Screening crystals of the CdI2 type for a target basal-plane thermal expansion coefficient at 300 K

This search looked for a crystal among 9 crystals of the CdI2 type whose basal-plane thermal expansion coefficient at 300 K was 20.08 ×10⁻⁶/K to within 0.70 ×10⁻⁶/K. Each candidate was calculated separately with PBEsol in VASP. Values of Debye temperature for each candidate, taken from earlier calculations, were as follows.

| candidate | elastic Debye temperature (K) |
|---|---|
| PtRu2 | 454.05 |
| Ag2H | 217.97 |
| Ag2F | 222.76 |
| Al2Cu | 480.25 |
| IrRu2 | 530.14 |
| Ta2C | 433.43 |
| V2C | 596.86 |
| Ag2O | 246.84 |
| BaSi2 | 342.35 |

Among crystals of the CdI2 type, a higher Debye temperature had mostly gone with a smaller basal-plane thermal expansion coefficient at 300 K in earlier results, and the choice was guided by this.

The first calculation, for Ag2F, gave 29.57 ×10⁻⁶/K.

To bring the value down toward the target, BaSi2 was taken next for its higher Debye temperature of 342.35 K. The result was 12.16 ×10⁻⁶/K.

The last two results, joined by a straight line, suggested a Debye temperature of about 287.95 K. The next run was therefore for Ag2O, at 246.84 K, and gave 19.93 ×10⁻⁶/K.

This crystal met the tolerance, and the search ended with it. In total, three runs were made.